## Searching crystals of space group P-4m2 for a crystal with the elastic constant C44 I need

Here 8 crystals of space group P-4m2 are screened for an elastic constant C44 of 64.53 GPa, with a tolerance of 4.00 GPa, by calculating one candidate after the other with LDA in Quantum ESPRESSO. For each candidate, the mean nearest-neighbour distance is known from previous calculations and is shown below.

\begin{tabular}{lr}
\hline
candidate & mean nearest-neighbour distance (Å) \\
\hline
ZnCd2HgTe4 & 2.7206 \\
B2PN & 1.7159 \\
GaBP2 & 2.0875 \\
InBN2 & 1.7609 \\
ScInN2 & 2.0889 \\
ZrNbO4 & 2.0553 \\
Al2PN & 2.0434 \\
ZnCd2HgS4 & 2.4297 \\
\hline
\end{tabular}

In earlier results for crystals of space group P-4m2, those with a larger mean nearest-neighbour distance have mostly had a lower elastic constant C44, and this guides the choice here. First up is B2PN, with a result of 258.67 GPa. Being too high, this calls for a candidate with a mean nearest-neighbour distance that is larger. ZnCd2HgS4, at 2.4297 Å, gives 29.52 GPa. The result is too low, so a crystal whose mean nearest-neighbour distance is smaller comes next. That is GaBP2 (2.0875 Å), which gives 105.15 GPa. That is too high, so the next candidate should have a mean nearest-neighbour distance that is larger: ScInN2, with 2.0889 Å. It gives 61.80 GPa. Since this meets the target value 64.53 GPa, the search is finished.